Among 10 point defects in crystals that contain phosphorus, the aim was to find one with a change in volume per atom of 1.79 % within 0.10 %. The change in volume per atom was calculated for one candidate at a time with PBEsol in the unnamed plane-wave code.

The distance to the site's neighbours of each candidate, known from earlier calculations, is listed below.

| candidate | crystal structure | defect | mean distance to neighbours (Å) |
|---|---|---|---|
| Al5As2P3 | I-4m2 | Zn-doped, cell of 50 atoms | 2.42 |
| Al5SbAs3P | R3m | Ge-doped, cell of 40 atoms | 2.44 |
| AlGa5As3P3 | Cm | Si-doped, cell of 36 atoms | 2.37 |
| GaInP2 | Pmn2_1 | Zn-doped, cell of 32 atoms | 2.36 |
| Th3YP8 | Pm | Cl-doped, cell of 24 atoms | 3.02 |
| AlGaIn2As2P2 | Fmm2 | Fe-doped, cell of 32 atoms | 2.33 |
| AlGa2In2P5 | Cm | Se-doped, cell of 30 atoms | 2.56 |
| Cs4CdAsP | R3m | Li-doped, cell of 28 atoms | 2.40 |
| In3AsP2 | P3m1 | Sb-doped, cell of 24 atoms | 2.75 |
| Al6Sb3As2P | P31m | 16.7% Se | 2.55 |

Earlier results for point defects in crystals that contain phosphorus had shown a tendency for those with a larger distance to the site's neighbours to have a larger change in volume per atom as well, and the search made use of this.

A first calculation for Fe-doped AlGaIn2As2P2 yielded a change in volume per atom of -0.79 %.

The result was too low, so a crystal with a larger distance to the site's neighbours was chosen next: Sb-doped In3AsP2, with a distance to the site's neighbours of 2.75 Å. It gave 2.77 %.

Fitting a straight line to the last two points gave a distance to the site's neighbours of roughly 2.63 Å for the target. The candidate nearest to this, Se-doped AlGa2In2P5 (2.56 Å), gave 1.32 %.

No further candidate was calculated. Taken together, the results and the search rule indicated distance to the site's neighbours between 2.56 Å and 2.75 Å for the wanted crystal, yet no untried candidate had a value there. Of all the results, that of Se-doped AlGa2In2P5 came closest, with 1.32 %.